Target: an ionisation energy of 7.204 eV within 0.070 eV, among 8 sheets that contain cadmium. Each candidate is calculated in turn with PBE+D3(BJ) in the unnamed plane-wave code.

Values of band gap for the candidates, taken from earlier calculations:

```
candidate	form	band gap (eV)
CdBr2	parallel, Br over a deeper Br	3.1
CdCl2	5 layers	3.6
CaCdBr4	2 layers	3.2
MgCdCl4	3 layers	4.0
ZnCd3Se4	5 layers	0.9
CdMoTeO6	2 layers	3.1
MgCdI4	4 layers	2.3
CaCdI4	single layer	2.5
```

The choice is guided by earlier results for sheets that contain cadmium: where the band gap is larger, the ionisation energy is mostly higher as well.

The first candidate is CaCdI4, with an ionisation energy of 6.517 eV.

The result is too low, so CaCdBr4 follows, with a larger band gap of 3.2 eV. It yields 7.355 eV.

The result is too high, so CdBr2 follows, with a smaller band gap of 3.1 eV. It yields 7.194 eV.

This crystal meets the target 7.204 eV within the tolerance and ends the search after three runs.